The search covers 13 point defects in crystals that contain arsenic, looking for a change in volume per atom of 0.78 % within 0.10 %. I calculated the change in volume per atom for one candidate at a time, with PBEsol in GPAW.

From earlier calculations, the distance to the site's neighbours of each candidate is already known:

| candidate | crystal structure | defect | mean distance to neighbours (Å) |
|---|---|---|---|
| AlGaInAs3 | Pm | Zn-doped, cell of 24 atoms | 2.4489 |
| GaCdPd10As2 | Pmmm | 10% Ag | 2.6213 |
| AlIn2AsP2 | I-4m2 | Si-doped, cell of 30 atoms | 2.5410 |
| Al5As4P | I-4m2 | Be-doped, cell of 50 atoms | 2.2735 |
| Al3In2As3P2 | R3m | S-doped, cell of 30 atoms | 2.4909 |
| CaCo2As2 | I4/mmm | 10% Cu | 2.3761 |
| Al3SbAs2 | Imm2 | Sn-doped, cell of 30 atoms | 2.6319 |
| Al2Ga2InAs5 | R3m | 6.67% Ge | 2.4551 |
| ZrZn4As2P2 | P4/mmm | 25% Te | 2.8101 |
| Ga3AlAs4 | Pm | Fe-doped, cell of 32 atoms | 2.3937 |
| AlBAs2 | Cm | Hg-doped, cell of 32 atoms | 2.5878 |
| ScAl2Ga3As6 | P31m | Mg-doped, cell of 36 atoms | 2.5751 |
| Na3AsSe3 | P2_13 | I-doped, cell of 28 atoms | 3.0257 |

For point defects in crystals that contain arsenic, earlier results suggest a trend: the distance to the site's neighbours and the change in volume per atom tend to rise together, so those with a larger distance to the site's neighbours mostly have a larger change in volume per atom. This guides which one to pick.

The search begins with GaCdPd10As2 with 10% Ag. Its change in volume per atom is 1.22 %. The result is above the target. I therefore moved to a crystal with a smaller distance to the site's neighbours, namely Mg-doped ScAl2Ga3As6 (2.5751 Å), which gives 0.76 %. That is close enough to 0.78 %, so the search stops with this crystal.